At which biaxial strain in the (001) plane does the minimum direct gap of V2ZnO6 (C2/m) reach 2.359 eV, within 0.006 eV? Calculations with optB88-vdW in CP2K 2026.2 answer this. The crystal structures were relaxed beforehand with r2SCAN. Calculations can only be carried out at the following settings: -2.4, -1.6, -0.8 and 0 %.

At 0 %, the first calculation gives 2.238 eV. Next comes −1.6 %, which gives 2.315 eV. It is chosen because the first run, made at the extreme setting, gave a value that was too low, so only settings on the opposite side are left to try. A straight line through the last two runs reaches the target at about −2.51 %. The nearest available setting is −2.4 %, which gives 2.357 eV. The result at −2.4 %, 2.357 eV, lies close enough to 2.359 eV. The search ends here.

The table below lists every run described above, in the order in which it was made.

```
strain (%),minimum direct gap (eV)
0,2.238
-1.6,2.315
-2.4,2.357
```